### Selecting among crystals of space group C222 that contain oxygen by formation energy

This search covers 12 crystals of space group C222 that contain oxygen. The target formation energy is -3.31 eV/atom, with a tolerance of 0.04 eV/atom. One candidate at a time is calculated with r2SCAN, using VASP. We already have the mean nearest-neighbour distance of each candidate from earlier calculations. The values are as follows.

| candidate | mean nearest-neighbour distance (Å) |
|---|---|
| Ti2SnO6 | 1.8217 |
| TiGe2O6 | 1.7566 |
| HfTa2VO8 | 1.9989 |
| Zr2HfSnO8 | 2.0610 |
| HfW3O8 | 1.9855 |
| Zr2TiSnO8 | 2.0093 |
| Zr2GeO6 | 1.8441 |
| HfSn3O8 | 2.0522 |
| Hf2GeO6 | 1.8242 |
| HfNb3O8 | 2.0201 |
| ScNb2AlO8 | 1.9470 |
| Ti2GeO6 | 1.7781 |

Among crystals of space group C222 that contain oxygen, a larger mean nearest-neighbour distance mostly goes with a lower formation energy. Earlier results show this. We use it to choose the next candidate.

HfW3O8 is the first candidate. It gives a formation energy of -2.29 eV/atom.

The result is too high. The search moves to a larger mean nearest-neighbour distance. The next candidate is Zr2HfSnO8, at 2.0610 Å. It yields -3.30 eV/atom.

This value is close enough to -3.31 eV/atom. The search is complete after two runs.